**Maximum zone-centre phonon frequency without LO shift of ZrGeTe (P4/nmm) as a function of strain along [001] under uniaxial stress**

This experiment determines, with PET-OMat-S+D3(BJ) in UPET, the strain along [001] under uniaxial stress at which ZrGeTe (P4/nmm) has a maximum zone-centre phonon frequency without LO shift within 0.6 cm⁻¹ of 247.9 cm⁻¹. No setting other than -2.4, -1.2, 0, +1.2 and +2.4 % can be used in the runs.

At 0 % the first result is 242.4 cm⁻¹. The value falls short of the target, and one run does not show which way to go, so -1.2 % is tried next. It gives 246.8 cm⁻¹.

Right direction, insufficient step. Next run at -2.4 %: 249.6 cm⁻¹. The search ends without a match. Settings -2.4 % and -1.2 % are adjacent, and their results bracket the target of 247.9 cm⁻¹, yet both fall outside the tolerance. The closest is -1.2 %, giving 246.8 cm⁻¹. Linear interpolation between them places the target at about -1.7 %.